The task: find the biaxial strain in the (001) plane at which ZnNi (P4/mmm) has a Fermi velocity of 5.544 ×10⁵ m/s, to within 0.080 ×10⁵ m/s. Each run is a WC calculation in SIESTA 5.4.2. Keep in mind that runs can be done at 0, +1, +2 and +3 % and nowhere in between.

A first run at +3 % gives 4.705 ×10⁵ m/s. The first result, taken at an end of the range, was too low. That leaves settings on one side only, so we go on with +2 %, which yields 5.033 ×10⁵ m/s. A straight line through the last two runs reaches the target at about +0.4 %. The nearest available setting is 0 %, which gives 6.256 ×10⁵ m/s. From the last two runs, a linear estimate puts the target at about +1.2 %. At +1 %, the nearest available setting, the result is 5.501 ×10⁵ m/s. This is within the tolerance, so the search stops here.